Finding the strain along [010] under uniaxial stress that sets the band gap of MnI2 (C2/m)

Worked exercise: using LDA in CP2K, determine the strain along [010] under uniaxial stress for which the band gap of MnI2 (C2/m) equals 1.32 eV to within 0.01 eV. The calculations can be carried out only at the following settings: 0, +1.2, +2.4 and +3.6 %.

A first calculation at 0 % yields 1.17 eV. With the first run made at a limit of the range and its value too low, settings on only one side are left for consideration. +1.2 % is selected next. The result is 1.23 eV. We moved in the right direction but fell short, and the next run is therefore at +2.4 %. It yields 1.29 eV. The last step went the right way but not far enough, so we go further, to +3.6 %. This gives 1.32 eV. The value is now close enough to 1.32 eV, and no further runs are needed.

Collecting the runs together in the order in which they were made gives the following table.

```
strain (%)  band gap (eV)
0                    1.17
1.2                  1.23
2.4                  1.29
3.6                  1.32
```